### Which number of layers gives HfSe2 (CdI2 type) the wanted band gap

I looked for the number of layers that brings the band gap of HfSe2 (CdI2 type) to 1.20 eV, within 0.01 eV, using HSE06@PBE in GPAW and trying one setting after another. The geometries come from an earlier relaxation with PBE+D3(BJ), not from these calculations. The settings open to us are 1, 2, 3 and 4 layers, and no other values can be run.

At 4 layers, the first calculation came out at 1.13 eV. Since the starting run sat at the extreme end of the range and its result was already too low, the search could only move the other way. I tried 3 layers next and got 1.15 eV. The change was in the right direction, only too small, so I moved further to 2 layers. That gave 1.20 eV. Since this lies within the tolerance, the search was complete after three runs.